The aim was to find, among 13 crystals of three elements, a crystal whose minimum direct gap equals 2.72 eV to within 0.10 eV. Each candidate was calculated in turn using r2SCAN in the unnamed plane-wave code. The geometries were taken from earlier relaxations performed with PBEsol. The mean atomic mass, which is already known for every candidate, is listed below.

| candidate | mean atomic mass (u) |
|---|---|
| Na2SnO2 (P2_12_12_1) | 39 |
| CsAg3S2 (C2/m) | 87 |
| BaMn2Sb2 (I4/mmm) | 98 |
| MgZnO2 (C2/m) | 30 |
| In5As3P2 (R3m) | 86 |
| ZnCd5O6 (Cm) | 60 |
| Hf3Si3N8 (P-6) | 52 |
| V2ZnO6 (C2) | 29 |
| AlGa4P5 (R3m) | 46 |
| AlBiS3 (R3c) | 66 |
| LaNbO4 (P2_1) | 49 |
| Pb2SeS (R-3m) | 131 |
| Si3CO8 (C2) | 19 |

For crystals of three elements, previous calculations indicate that those with a higher mean atomic mass mostly have a smaller minimum direct gap, and the next candidate was chosen on this basis.

1. For the first candidate, BaMn2Sb2, the calculation gave 0.52 eV.
2. Since the value was too low, ZnCd5O6 was calculated next, its mean atomic mass of 60 u being lower. The result was 0.48 eV.
3. The result for ZnCd5O6 moved away from the target, contrary to the rule of thumb, which indicates that the mean atomic mass is not the only factor. The search was nevertheless continued. To raise the value, a candidate with a lower mean atomic mass was selected. Si3CO8, with 19 u, gave 6.63 eV.
4. Linear estimation from the two most recent results points to a mean atomic mass of about 45 u. Among the remaining crystals, AlGa4P5, with 46 u, is closest and gave 2.20 eV.
5. A linear estimate based on the two latest results puts the target near a mean atomic mass of 43 u. The nearest remaining candidate is Na2SnO2, with 39 u, which yielded 2.73 eV.

As the value lies within the tolerance, this is the crystal sought, found after five runs.